## Finding a crystal with a set mean nearest-neighbour distance among crystals of space group P2

Out of 14 crystals of space group P2, we want the one with a mean nearest-neighbour distance of 1.89 Å within 0.01 Å. The mean nearest-neighbour distance comes from PBE calculations in Quantum ESPRESSO, done candidate by candidate. For every candidate we already know the mean atomic mass. It is listed below.

| candidate | mean atomic mass (u) |
|---|---|
| Li2ZnSiGeO6 | 25.1 |
| Zr3SiGe2O12 | 35.5 |
| HfSiGeSnO8 | 43.8 |
| LaScTa2O8 | 56.1 |
| ZrHf2SiO8 | 50.4 |
| Li2ZnGe2O6 | 29.1 |
| ZrHf2MoO8 | 56.0 |
| SnSiO4 | 35.1 |
| TiSiCO6 | 20.4 |
| LiInW2O8 | 51.5 |
| ZrMoSi4 | 49.9 |
| SiGe3O8 | 31.2 |
| Zr3HfO8 | 48.3 |
| Li2MnFeO4 | 23.6 |

Among crystals of space group P2, a higher mean atomic mass mostly goes with a larger mean nearest-neighbour distance, according to earlier results. This tells us where to look first.

First up is Zr3SiGe2O12, with a result of 1.78 Å.

That is too low, so next we take a crystal with a higher mean atomic mass: HfSiGeSnO8, whose mean atomic mass is 43.8 u. It gives 1.89 Å.

This is within the tolerance, so the search ends with this crystal after two runs.